## Target density for Zn2GeSnN4 (Pc): search over share of Zn replaced by Mg

Task: find the share of Zn replaced by Mg at which the density of Zn2GeSnN4 (Pc) reaches 5.002 g/cm³, within 0.070 g/cm³. Each run calculates the density with PBE in VASP. Runs are possible only at 0, 25, 50, 75 and 100 %.

Run 1 at 0 %: 6.118 g/cm³.

Result of the first run, at the edge of the range: too high. The search therefore moves to the only side left and runs 25 %, obtaining 5.746 g/cm³.

Drawing a straight line through the last two runs puts the target at about 75 %. The run at 75 %, nearest to it, gives 5.023 g/cm³.

This meets the target 5.002 g/cm³ within the tolerance. The search ends here, after three runs.